In this exercise we search among 8 crystals that contain lanthanum for one whose Debye temperature is 292.8 K within 9.0 K. Each candidate is calculated in turn with PET-MAD-S 1.6 in UPET. The mean atomic mass is already known for every candidate and is listed in the table below.

| candidate | structure | mean atomic mass (u) |
|---|---|---|
| Ba2LaTaO6 | Fm-3m | 69.1 |
| LaAlInN3 | P3m1 | 53.8 |
| LaAl3Pd | I4mm | 65.3 |
| LaMg | CsCl type | 81.6 |
| La3TlC | Pm-3m | 126.6 |
| LaIn2Sn | P4/mmm | 121.8 |
| LaSnPb2 | P4/mmm | 168.0 |
| LaPt2Sn | P4/mmm | 161.9 |

Earlier results for crystals that contain lanthanum show that mean atomic mass and Debye temperature mostly move in opposite directions, so that a higher mean atomic mass tends to go with a smaller value of Debye temperature. We use this to guide the choice among the candidates.

1. The search opens with LaPt2Sn, whose Debye temperature is 121.0 K.
2. That falls short, so we pick a candidate with a lower mean atomic mass, namely LaMg (81.6 u), which yields 205.0 K.
3. The value lies below the target, so the next candidate should have a lower mean atomic mass. We take LaAlInN3, with 53.8 u, and obtain 381.9 K.
4. The straight line through the two latest results meets the target at a mean atomic mass of about 67.8 u. Among the remaining crystals Ba2LaTaO6, with 69.1 u, is closest, and its result is 357.0 K.

We now check whether any candidate remains worth computing. The results collected so far, interpreted through the rule that guided the search, indicate that the wanted crystal has a mean atomic mass between 69.1 u and 81.6 u. Among the untried candidates there is none with a mean atomic mass in that range, so the search for 292.8 K ends here after four runs. The closest value we reached was 357.0 K, belonging to Ba2LaTaO6.